I want the biaxial strain in the (11-20) plane at which the strain normal to the plane of ZnTe (wurtzite) reaches −3.033 %, within 0.300 %. I calculate it with Stillinger-Weber in LAMMPS 22 Jul 2025. I can only run the calculation at -3, -1.5, +1.5 and +3 %.

The first run, at −3 %, gives 2.748 %.

I need to correct a value that is too high. Given that a crystal that is stretched in a plane usually gets thinner across it, the setting to try is −1.5 %. It yields 1.360 %.

A straight line through the last two runs reaches the target at about +3.2 %. The nearest setting available is +3 %, which gives −2.865 %.

This result is within the tolerance, so no further runs are needed.